The target was a minimum optical phonon frequency of 244.3 cm⁻¹, within 0.4 cm⁻¹, for VAl3 (I4/mmm), to be reached by choosing the biaxial strain in the (001) plane. The calculations were done with PET-MAD-S 1.6 in UPET. Runs were possible only at 0, +1.2, +2.4 and +3.6 %.

The starting point was 0 %, where the value came out as 252.4 cm⁻¹. Starting from an extreme setting gave a value that was too high. With every remaining setting on one side, +2.4 % was tried next, and the result was 245.3 cm⁻¹. This moved toward the target without reaching it, so the search continued in the same direction to +3.6 %, which gave 244.1 cm⁻¹. This met the target within the tolerance. In all, three runs were made. Between the runs, interpolation gave about +3.40 % as the setting for exactly 244.3 cm⁻¹.